This memo tracks a search through 8 crystals with the rock-salt structure for a degree of spin polarisation near the Fermi level of 89.58 %, within 1.00 %. Each candidate is run separately with PBE in the unnamed plane-wave code.

The volume per atom for each candidate is already known from earlier calculations:

```
candidate  volume per atom (Å³)
FeO                       10.00
NdS                       24.17
CrN                        8.89
NdTe                      33.48
CoH                        6.34
FeN                        8.37
FeSi                      13.10
NdSe                      27.43
```

For crystals with the rock-salt structure, earlier results point to a trend: the volume per atom and the degree of spin polarisation near the Fermi level mostly rise together. So a larger volume per atom suggests a higher degree of spin polarisation near the Fermi level, and we pick accordingly. We start with FeN. Its degree of spin polarisation near the Fermi level is 50.56 %. Below target, so on to NdTe, where the volume per atom is larger (33.48 Å³). It gives 89.01 %. This crystal fits the requirement, which wraps up the search after two runs.